Searching sheets that contain arsenic for a given band gap

Of 13 sheets that contain arsenic, one is sought whose band gap is 1.920 eV, within 0.100 eV. Runs use rev-vdW-DF2 in VASP 6.6.1, one candidate after another.

The mean nearest-neighbour distance of every candidate is already known from earlier calculations. The values are these.

```
candidate            form  mean nearest-neighbour distance (Å)
GeAs             2 layers                               2.4761
PtAsF            5 layers                               2.3872
SbAsO4           2 layers                               1.7732
Fe2AsCl          4 layers                               2.4247
SnAsSe3          2 layers                               2.5049
As2S3        single layer                               2.2903
Mn2AsPS6     single layer                               2.2005
AsPO4        single layer                               1.5945
Mn2As3P2Cl3  single layer                               2.3985
GaAsTeSe2        2 layers                               2.6469
In2BiAs          2 layers                               2.8942
Tl3As5O9     single layer                               1.9243
SiPbSbAs         2 layers                               2.5327
```

In earlier results for sheets that contain arsenic, the band gap was mostly smaller where the mean nearest-neighbour distance was larger. This rule, limited to sheets that contain arsenic, informs the selection.

First candidate: GaAsTeSe2. It gives 0.000 eV.

Too low. The next candidate should have a smaller mean nearest-neighbour distance, so Mn2AsPS6 (2.2005 Å) is tried. It gives 0.184 eV.

Below the target, so the search moves to a smaller mean nearest-neighbour distance. SbAsO4, with 1.7732 Å, gives 3.196 eV.

Linear estimate from the last two results: a mean nearest-neighbour distance of about 1.9542 Å. The closest remaining candidate is Tl3As5O9, at 1.9243 Å. It gives 1.999 eV.

That result meets the target of 1.920 eV, and the search stops after four runs.